Finding the biaxial strain in the (001) plane at which VInPb2O6 (Pmm2) has a given volume per atom

Exercise: at which biaxial strain in the (001) plane does the volume per atom of VInPb2O6 (Pmm2) reach 13.990 Å³, within 0.008 Å³? We answer this with calculations using LDA in CP2K 2026.2. A calculation is possible at -1, 0, +1 and +2 %, but at no other setting.

Start with +2 %. The calculation returns 14.078 Å³.

We have a value that is too high. It is known that stretching a crystal usually gives it more volume. This points to 0 % as the next setting. That run gives 13.990 Å³.

This meets the target of 13.990 Å³ within the tolerance. The search took two runs.